At which share of Hg replaced by Cd does the density of ZnHgS2 (Cm) come to 4.5 g/cm³, within 0.1 g/cm³? We answer this with calculations using Stillinger-Weber in LAMMPS 22 Jul 2025. We restrict the calculations to the settings 0, 33.3, 66.7 and 100 %, since the setup admits no others.

Starting at 0 %, we find 6.1 g/cm³. The first run uses the outermost setting and returns a value that is too high, so every remaining candidate lies on one side of it. The next run uses 66.7 % and gives 5.1 g/cm³.

The last step goes the right way but not far enough, so we continue to 100 %. It gives 4.5 g/cm³. With this result inside the tolerance around the target of 4.5 g/cm³, the search concludes after three runs.